Ga6As5P (Cm): adjusting share of Ga replaced by In to reach a given density

The question is which share of Ga replaced by In gives Ga6As5P (Cm) a density of 5.38 g/cm³, allowing a deviation of 0.01 g/cm³. I answer it with VASP, at the r2SCAN level. Only the settings 0, 16.7, 50, 83.3 and 100 % are open to calculation.

At 0 % the result is 5.11 g/cm³. The first run used a setting at one end of the available range, and its result was too low. Only the settings on one side of it are left, so I run 16.7 % next. It gives 5.19 g/cm³. From the last two runs, a straight line points to about 56 %. At 50 %, the nearest available setting, the result is 5.31 g/cm³. The linear estimate through the last two points is 69 %. Taking the nearest available setting, 83.3 %, I obtain 5.38 g/cm³. This result lies close enough to 5.38 g/cm³, and the search ends after four runs.